## A search among crystals that contain silver for a prescribed effective hole mass

Among 11 crystals that contain silver, a crystal is sought whose effective hole mass equals 0.374 mₑ to within 0.060 mₑ. Candidates are calculated one after the other with PBEsol in FLEUR MaX-R8.1. All values refer to crystal structures that had been relaxed with PBE in an earlier step.

Earlier calculations provide the band gap for each candidate, as given in the following table.

| candidate | band gap (eV) |
|---|---|
| NaAgTe (P4/nmm) | 0.33 |
| CsKAgSbCl6 (F-43m) | 1.24 |
| LiAgBrCl (P4/mmm) | 0.91 |
| LuAgO2 (R-3m) | 0.63 |
| TaNbAg2O6 (R-3) | 1.49 |
| Li6AgBiO6 (R-3m) | 0.56 |
| Cs2YAgCl6 (Fm-3m) | 3.55 |
| Ag2ICl (R-3m) | 0.48 |
| AgBiO2 (C2/c) | 1.08 |
| Li7AgO4 (P-43m) | 2.32 |
| AlGaAg2Se4 (I-4) | 0.54 |

Earlier results for crystals that contain silver show that those with a larger band gap mostly have a larger effective hole mass. This guides the choice of candidates.

For Li7AgO4, the first candidate, the calculated effective hole mass is 1.681 mₑ. The result lies above the target. Moving to a smaller band gap, the next candidate is Ag2ICl, at 0.48 eV, and it gives 0.432 mₑ. Having reached the target after two runs, the search ends with this crystal.